### Finding the right band gap among crystals of three elements

We looked among 11 crystals of three elements for one whose band gap came to 3.4 eV, within 0.1 eV, calculating one candidate after another with PBE in FLEUR. All crystal structures had been relaxed beforehand using LDA. The table gives the mean atomic mass of each candidate, known in advance.

| candidate | mean atomic mass (u) |
|---|---|
| Mg2AgAu (Heusler) | 88.36 |
| TaNbSi4 (F222) | 64.37 |
| ScInN2 (P4/mmm) | 46.95 |
| Ga2AsP (P3m1) | 61.34 |
| SrZrN2 (R-3m) | 51.71 |
| CdHgS2 (R-3m) | 94.28 |
| Ti3NbC4 (R-3m) | 35.57 |
| NbAl6Mo (C2/m) | 43.84 |
| CaMg4O5 (Immm) | 21.73 |
| TiSi4C5 (R3m) | 22.03 |
| ScTaO4 (P-4m2) | 48.32 |

Earlier results for crystals of three elements showed that those with a higher mean atomic mass mostly had a smaller band gap, and this guided the choice. The calculation for Ti3NbC4, the first candidate, gave 0.0 eV. Too low, and the search moved to a lower mean atomic mass, choosing CaMg4O5 (21.73 u), which gave 4.5 eV. A straight line through the last two results put the target at a mean atomic mass of about 25.11 u. Of the remaining candidates, TiSi4C5 came nearest, with 22.03 u, and it gave 1.1 eV. Here the trail went cold. The wanted crystal, going by the results and the rule that had shaped the search, needed a mean atomic mass between 21.73 u and 22.03 u. Every candidate still waiting to be tried fell outside those bounds. Of all the crystals computed, CaMg4O5's value of 4.5 eV had been the closest.